Finding the pressure for a target lattice parameter c in Ba3ZrTi2O9 (Pmm2)

The task is to find the pressure that gives Ba3ZrTi2O9 (Pmm2) a lattice parameter c of 4.135 Å. The result may differ from the target by 0.004 Å. Each run uses r2SCAN in VASP 6.6.1. The available settings are limited to 0, 1.5, 3 and 6 GPa.

The first setting tried is 3 GPa. The calculation gives 4.117 Å. At this point the value is too low. The relevant fact is that pressure usually shortens the lattice parameters. This points to 0 GPa as the next setting. The run gives 4.159 Å. A straight line through the last two runs reaches the target at about 1.7 GPa. The nearest available setting is 1.5 GPa. It gives 4.137 Å. The result falls inside the tolerance. The search is complete.